At which share of Si replaced by Ge does the lattice parameter b of PtSi (Pnma) come to 3.6601 Å, within 0.0010 Å? I answered this with PBE calculations in CP2K. Runs can be done at 0, 6.25, 12.5 and 25 % and at no other setting.

I began with a run at 12.5 % and got 3.6538 Å. The value is too low, and one run alone does not show the direction. A second run at 6.25 % gave 3.6526 Å. The last step went the wrong way, so I tried 25 %, on the other side. It gave 3.6600 Å. So 25 % is the setting I was looking for: it gives 3.6600 Å. The search ended after three runs.